Target: a lattice parameter a of 3.5030 Å for TaNbTe2SeS (P3m1), tolerance 0.0050 Å. Variable: pressure. Calculations: r2SCAN+D3(BJ) in VASP. Runs are available only at the following settings: 0, 2, 4 and 8 GPa.

The search starts at 0 GPa, which gives 3.5331 Å. The current value is too high. Since pressure usually shortens the lattice parameters, the next run uses 4 GPa. It gives 3.4742 Å. A straight line through the last two runs reaches the target at about 2.0 GPa. The nearest available setting is 2 GPa, which gives 3.5019 Å. The target of 3.5030 Å is met within tolerance, and the search stops here.